The aim here is to find, among 10 crystals of space group R32 that contain selenium, one with a mean nearest-neighbour distance of 2.5636 Å to within 0.0100 Å. Each candidate gets its own PBE calculation in VASP, one after the other.

Here is the mean atomic mass of each candidate, which we already know:

| candidate | mean atomic mass (u) |
|---|---|
| AlGaSe3 | 67 |
| Mn6TeSe5 | 71 |
| In4Se3S3 | 79 |
| AlInSe3 | 76 |
| Ni3Se2 | 67 |
| Pt6TeSe5 | 141 |
| Sc2PbB2Se7 | 73 |
| Zn6TeSe5 | 76 |
| Fe6TeSe5 | 71 |
| Sc4Se3O3 | 46 |

For crystals of space group R32 that contain selenium, past results suggest that a larger mean nearest-neighbour distance usually comes with a higher mean atomic mass. We pick candidates with that in mind. We began with Pt6TeSe5, whose mean nearest-neighbour distance comes out at 2.5935 Å. The value is too high, so we went for AlInSe3, which has a lower mean atomic mass of 76 u. It gives 2.6227 Å. The result for AlInSe3 moved away from the target, against the rule of thumb, so the mean atomic mass is not all that matters. We carry on with the search. To bring the value down to the target, we chose a crystal with a lower mean atomic mass, namely AlGaSe3 at 67 u. The result is 2.5597 Å. This crystal meets the target of 2.5636 Å, which completes the search.